The question is at which biaxial strain in the (0001) plane the minimum direct gap of Sc3Al2N5 (R-3m) reaches 1.115 eV, to within 0.020 eV. We answer it by calculation with PBE in CP2K. The calculations are limited to a fixed set of settings, namely -4.5, -3, -1.5 and 0 %, and no values in between are available.

The first run, at 0 %, gives 1.548 eV.

With the first run at one end of the range and its value too high, there is only one direction left to search. −1.5 % comes next and yields 1.419 eV.

A linear estimate from the last two runs puts the target at roughly −5.0 %. The nearest setting is −4.5 %, which gives 1.112 eV.

That lies within the tolerance of the target, so the search ends here.

It helps to have the runs side by side, so here they are in the order in which they were performed.

| strain (%) | minimum direct gap (eV) |
|---|---|
| 0 | 1.548 |
| −1.5 | 1.419 |
| −4.5 | 1.112 |